Which of 12 crystals that contain yttrium has an effective electron mass of 0.31 mₑ within 0.04 mₑ? The effective electron mass is calculated with PBE in FLEUR, one candidate at a time. Prior to these calculations, the structures were relaxed with PBEsol. The table lists the band gap of each candidate from previous calculations.

| candidate | structure | band gap (eV) |
|---|---|---|
| Y2InN3 | Immm | 1.274 |
| YSc2AlN4 | I4/mmm | 0.371 |
| LaYAl2O6 | P4/mmm | 3.184 |
| YScGaN3 | Cmmm | 0.515 |
| Y2Al5InN8 | R-3m | 0.848 |
| YNbGe2O8 | I-4 | 2.924 |
| LuYO3 | I4/mcm | 1.888 |
| Y6ScGaN8 | P2/m | 0.320 |
| YSc3InN5 | Cmcm | 0.422 |
| Y2ScGaN4 | R-3m | 0.581 |
| YAlO3 | R32 | 4.258 |
| YInN2 | R-3m | 1.715 |

Among crystals that contain yttrium, a larger band gap has mostly gone with a larger effective electron mass in earlier results. The choice is guided by this.

YAlO3 comes first and gives 0.51 mₑ. Since the result is too high, we turn to a smaller band gap and take LaYAl2O6 (3.184 eV). It gives 0.51 mₑ. Too high. The next candidate has a smaller band gap: YNbGe2O8, at 2.924 eV, gives 1.76 mₑ. Contrary to the rule of thumb, the result moved away from the target with YNbGe2O8. Factors other than the band gap play a role, and we go on. Being too high, the result calls for a smaller band gap. Y6ScGaN8, with 0.320 eV, gives 0.19 mₑ. A straight line through the last two results puts the target at a band gap of about 0.519 eV. Of those left, YScGaN3 (0.515 eV) comes nearest and gives 0.24 mₑ. This is too low, so a crystal with a larger band gap follows: Y2ScGaN4 (0.581 eV), which gives 0.32 mₑ. This is the crystal sought, and the search ends.